### Thickness of a film with (001) faces needed to reach a target electron affinity in TiO2 (I4_1/amd)

At which thickness of a film with (001) faces does the electron affinity of TiO2 (I4_1/amd) reach 4.828 eV, within 0.010 eV? This is answered here by calculations with PBEsol in VASP. The runs were limited to 4.8, 7.2, 9.6 and 11.9 Å, and any answer has to be chosen from among these settings.

Run one is made at 4.8 Å. It gives 4.365 eV. Run one used an extreme setting and fell short of the target. With only one direction left to try, 7.2 Å came next and gave 4.716 eV. The direction was right but the step too short. A run further on, at 9.6 Å, gives 4.797 eV. Going on in the same direction, the next calculation is at 11.9 Å. It gives 4.826 eV. The value is within the tolerance, which completes the search after four runs.